Here I try to find, out of 15 crystals of space group Cm that contain arsenic, one whose effective hole mass is 0.296 mₑ within 0.009 mₑ. Each candidate is calculated separately with r2SCAN in the unnamed plane-wave code. From earlier calculations, I already have the minimum direct gap for every candidate:

| candidate | minimum direct gap (eV) |
|---|---|
| Al5As4P | 2.29 |
| AlGaAsP | 2.05 |
| Al4GaAs5 | 2.21 |
| Al4SbAs3 | 1.54 |
| AlGa4Sb3AsP | 0.83 |
| Al7Sb4As3 | 1.39 |
| Al3Ga5As4P4 | 1.91 |
| In6SbAsP4 | 0.45 |
| AlInBAs3 | 0.81 |
| AlGaIn2Sb3As | 0.40 |
| Al3In5As4P4 | 1.14 |
| Ga3In4AsP6 | 1.21 |
| Al5Ga3Sb4As4 | 0.40 |
| Al5Ga3As4P4 | 0.71 |
| Al6SbAs3P2 | 1.93 |

I chose candidates with this in mind: among crystals of space group Cm that contain arsenic, earlier results show that the effective hole mass is mostly larger where the minimum direct gap is larger.

I start with Al5Ga3As4P4, whose effective hole mass comes out at 0.247 mₑ. The result is too low. I move to a larger minimum direct gap and try Ga3In4AsP6 (1.21 eV), which gives 0.179 mₑ. The result for Ga3In4AsP6 moved away from the target, against the rule of thumb, so the minimum direct gap is not all that counts. I continue the search. Since the value is below the target, I choose Al5As4P, whose minimum direct gap is larger at 2.29 eV. Its result is 0.290 mₑ. It matches the target of 0.296 mₑ, so the search ends with this crystal.